For LaLuBiAs (R3m), the density depends on the biaxial strain in the (0001) plane. The search seeks a density of 8.56 g/cm³, within 0.01 g/cm³. The calculations use UPET 0.3.1 with PET-OMAD-S. Runs can be made at -1.5, 0, +1.5 and +3 % only.

At +1.5 %, the first result is 8.52 g/cm³.

The last result was too low. In general, stretching a crystal usually lowers its density. This led to 0 % as the next setting, with a result of 8.56 g/cm³. The value is within the tolerance of the target, so the search stopped.